Matching a required mean nearest-neighbour distance within crystals that contain phosphorus

Which of 13 crystals that contain phosphorus has a mean nearest-neighbour distance of 2.584 Å, within 0.020 Å? The mean nearest-neighbour distance is calculated with PET-OMat-S in UPET, one candidate at a time.

Each candidate is listed with its known mean atomic mass:

| candidate | structure | mean atomic mass (u) |
|---|---|---|
| ZnCdP4 | F222 | 50 |
| Y3ZnTlAs2P2 | Cmm2 | 83 |
| AlGaBiP | Ima2 | 84 |
| Pr3BePTe4 | P-43m | 108 |
| Al6SbAs4P | Cm | 51 |
| BaSrIn4P4 | P-3m1 | 81 |
| Ga3BP4 | P-43m | 43 |
| Al2GaAsP2 | P3m1 | 43 |
| Fe4P | P-43m | 51 |
| Au4SiPbAs2P2 | Amm2 | 123 |
| Nb2AsP | Pc | 73 |
| In7AsP6 | Imm2 | 76 |
| GaSbP2 | P-4m2 | 63 |

The choice is guided by earlier results for crystals that contain phosphorus: a higher mean atomic mass usually comes with a larger mean nearest-neighbour distance.

GaSbP2 is calculated first and gives 2.480 Å. The result lies below the target, so In7AsP6 is tried next, as its mean atomic mass is higher (76 u). It gives 2.586 Å. In7AsP6 meets the target with 2.586 Å, after two runs.